This section looks for a mean nearest-neighbour distance of 1.7042 Å among 13 crystals that contain phosphorus, with a tolerance of 0.0400 Å. Calculations use optB88-vdW in SIESTA and are done one by one. The mean atomic mass of each candidate is already known. It is listed below.

```
candidate   structure  mean atomic mass (u)
AgPO3             R3m                 37.37
Ga2PN           P-4m2                 46.11
Nb4P2O          P-6m2                 64.22
CdGeP2          I-42d                 61.75
AlIn5As4P2       Pmm2                 80.23
InBSbP            R3m                 69.59
SiSnP2          I-42d                 52.19
ZnSiP2          I-42d                 38.85
Zn2CdSb2P4      P-42m                 67.84
CdPbP2          I-42d                 95.39
MoP           WC type                 63.46
ScPO4        I4_1/amd                 23.32
In4SbP3          P3m1                 84.25
```

Earlier results for crystals that contain phosphorus show that those with a higher mean atomic mass mostly have a larger mean nearest-neighbour distance. This guides the choice.

The first candidate is InBSbP. Its mean nearest-neighbour distance comes out at 2.2266 Å. The value is above the target, so we pick a lower mean atomic mass. AgPO3 has 37.37 u and gives 1.7232 Å. This crystal matches the target. No further candidates are needed.